## The biaxial strain in the (0001) plane at which Al2PN (P3m1) reaches the mean nearest-neighbour distance I was after

Using PET-OMat-S in UPET, I looked for the biaxial strain in the (0001) plane at which the mean nearest-neighbour distance of Al2PN (P3m1) equals 2.048 Å to within 0.001 Å. Only the following settings could be computed: -2, -1, 0, +1 and +2 %.

The first calculation, at 0 %, comes out at 2.037 Å. So far the value was too low. It is well established that stretching a crystal usually moves its atoms apart, so the next setting to try was +1 %, and it gave 2.043 Å. The linear estimate from the last two runs is about +1.8 %. The nearest setting I can use is +2 %, which gives 2.048 Å. This falls within the tolerance, and I stopped there.